## Searching among crystals that contain lanthanum for a chosen mean nearest-neighbour distance

This search covers 14 crystals that contain lanthanum. The aim is a mean nearest-neighbour distance of 2.787 Å, within 0.030 Å, calculated with PBE in VASP, one crystal after another.

Each candidate comes with a known mean atomic mass, as follows:

| candidate | mean atomic mass (u) |
|---|---|
| LaN (rock salt) | 76 |
| La2YS3 (Immm) | 77 |
| LaPt2 (cubic Laves) | 176 |
| La2InCu2 (P4/mbm) | 104 |
| La2GePbO6 (I4/m) | 65 |
| La3InSi (Pm-3m) | 112 |
| La2SiPbO6 (I4/m) | 61 |
| LaZrGa2Pb2 (Amm2) | 131 |
| KLaHf2O6 (P4/mmm) | 63 |
| LaFeO3 (Pnma) | 49 |
| NaLaSn2O6 (P4/mmm) | 50 |
| LaTiO3 (P3m1) | 47 |
| La3YO6 (P3m1) | 60 |
| LaGaSe3 (cubic perovskite) | 89 |

Earlier results for crystals that contain lanthanum show that those with a higher mean atomic mass mostly have a larger mean nearest-neighbour distance. This guides the choice of candidates. Starting candidate KLaHf2O6. Result: 2.220 Å. The result lies below the target. Next is La3InSi, whose mean atomic mass is higher (112 u), and it yields 3.085 Å. Linear estimate: a mean atomic mass of about 95 u. Nearest remaining candidate: LaGaSe3 (89 u). Result: 2.709 Å. A straight line through the last two results puts the target at a mean atomic mass of about 94 u. Of the candidates left, La2InCu2 comes nearest (104 u) and gives 2.881 Å. End of search: four runs give no match. Going by the rule and the results, the wanted crystal needs a mean atomic mass from 89 u to 104 u. The remaining candidates all lie outside that window, and LaGaSe3 comes closest with 2.709 Å.